Task: among 12 crystals that contain boron, find one with an effective hole mass of 0.743 mₑ ± 0.020 mₑ. Each candidate is calculated separately with TPSS in VASP 6.6.1. For every candidate, the band gap is already available from previous calculations and is listed below.

```
candidate                band gap (eV)
InBN2 (R3m)                       0.65
Ga3B2N5 (I-4m2)                   2.74
B6Sb5P (P3m1)                     0.50
BAs (zinc blende)                 1.19
AlBP2 (R3m)                       0.68
Al2In3BN6 (P31m)                  0.68
AlB5N6 (R3)                       5.24
AlBN2 (Pca2_1)                    4.59
InBN2 (P3m1)                      0.63
GaBPN (P3m1)                      0.49
AlIn3B2N6 (P31m)                  0.65
YBO3 (cubic perovskite)           2.96
```

Among crystals that contain boron, a larger band gap has mostly gone with a larger effective hole mass in earlier results, and the search uses this.

First run: B6Sb5P, giving 0.215 mₑ.

Too low, so next comes a crystal with a larger band gap: AlB5N6, at 5.24 eV. It gives 0.757 mₑ.

It meets the target 0.743 mₑ, and the search ends with this crystal.